### Finding the thickness of a film with (001) faces that gives PtRu2 (Immm) the work function we want

At which thickness of a film with (001) faces does PtRu2 (Immm) reach a work function of 4.29 eV, within 0.01 eV? We answer that by running r2SCAN+D3(BJ)-ATM calculations in the unnamed plane-wave code. The geometries come from an earlier relaxation with PBE. We can only run it at 4.1, 8.3, 12.4 and 16.5 Å, so those are the settings to pick from.

First try: 16.5 Å, which gives 4.33 eV. Too high on the first try, and that was at the end of the range, so there is nothing further in that direction. We go to 8.3 Å, which comes out at 4.23 eV. With the target between the runs at 8.3 Å and 16.5 Å, 12.4 Å is the natural next step. It gives 4.29 eV. That's within the tolerance of the target, so we can stop here.